Which of 10 sheets that contain platinum has an electron affinity of 4.867 eV, within 0.030 eV? Calculations with PBE+D3(BJ) in GPAW 26.7.0 answer this, one candidate at a time. For each of the candidates, the mean nearest-neighbour distance has been determined in previous calculations. The values are as follows.

```
candidate          form  mean nearest-neighbour distance (Å)
PtS2           3 layers                               2.3931
Pt3Se4S2   single layer                               2.4560
Pt2SnSe6   single layer                               2.5383
Zr2PtSnS8  single layer                               2.4728
PtTe2      single layer                               2.6861
PtSe2          2 layers                               2.5181
HfPtS4         2 layers                               2.4322
HfPt2S6        2 layers                               2.4234
PdPtS4         2 layers                               2.3869
VPt2Se6        2 layers                               2.4776
```

Earlier results for sheets that contain platinum show that those with a larger mean nearest-neighbour distance mostly have a smaller electron affinity. This guides the choice among the candidates.

Taking HfPt2S6 as the first candidate, we obtain an electron affinity of 4.787 eV.

This is too low, so a crystal with a smaller mean nearest-neighbour distance comes next: PtS2, whose mean nearest-neighbour distance is 2.3931 Å. It gives 4.870 eV.

This meets the target 4.867 eV within the tolerance, and the search among the crystals concludes after two runs.